Which of these 10 films with (111) faces reaches an ionisation energy of 7.78 eV, within 0.20 eV? Candidates are calculated singly with r2SCAN in GPAW 26.7.0. Below, mean nearest-neighbour distance for each candidate, taken from earlier calculations.

```
candidate,crystal structure,film,mean nearest-neighbour distance (Å)
CaCl2(111),fluorite,11.5 Å,2.90
CaF2(111),–,"9 Å, F at the surface",2.36
K2Te(111),antifluorite,4.8 Å,3.52
Cs2TeCl6(111),Fm-3m,18.1 Å,2.80
Ca3Br2F4(111),–,"9 Å, Br at the surface",2.46
Mg2Si(111),antifluorite,3.7 Å,2.70
Mg2Ge(111),antifluorite,11.0 Å,2.72
Ba2Si(111),antifluorite,18.5 Å,3.47
Rb2SnCl6(111),Fm-3m,17.5 Å,2.69
Cu2O(111),Pn-3m,9.8 Å,1.84
```

Earlier results for films with (111) faces show that a larger mean nearest-neighbour distance mostly goes with a lower ionisation energy. This guides the choice.

We start with Ba2Si(111): 1.93 eV.

Since the value is too low, CaF2(111) follows, its mean nearest-neighbour distance being smaller at 2.36 Å. It yields 8.56 eV.

The last two results, on a straight line, meet the target at a mean nearest-neighbour distance of about 2.49 Å. Nearest among those left: Ca3Br2F4(111), 2.46 Å, giving 7.84 eV.

This is the crystal sought, found after three runs.